## Crystals of space group P2_1/c that contain phosphorus screened by formation energy

Of 8 crystals of space group P2_1/c that contain phosphorus, one with a formation energy of -0.1311 eV/atom, within 0.0300 eV/atom, is sought. Each candidate is calculated in turn with PBEsol in the unnamed plane-wave code. Earlier calculations give the following values of volume per atom for the candidates.

| candidate | volume per atom (Å³) |
|---|---|
| AgP2 | 18.265 |
| HgP4 | 20.833 |
| RhP2 | 14.802 |
| MgInPO5 | 12.848 |
| ZnP4 | 17.750 |
| CdP4 | 20.065 |
| RuOsP4 | 14.424 |
| RuPSe | 16.044 |

Among crystals of space group P2_1/c that contain phosphorus, a larger volume per atom has mostly gone with a higher formation energy in earlier results. The choice of candidate follows this trend.

The first candidate is CdP4. Its formation energy: -0.0815 eV/atom. Too high, so a crystal with a smaller volume per atom is next: AgP2, with volume per atom 18.265 Å³. It gives -0.0439 eV/atom. With AgP2, the result moved away from the target. The rule of thumb fails here, so volume per atom is not the only factor. The search continues. Since the last result is too high, the next candidate has a smaller volume per atom: ZnP4, at 17.750 Å³, giving -0.1107 eV/atom. The target is -0.1311 eV/atom, and this crystal meets it. Total: three runs.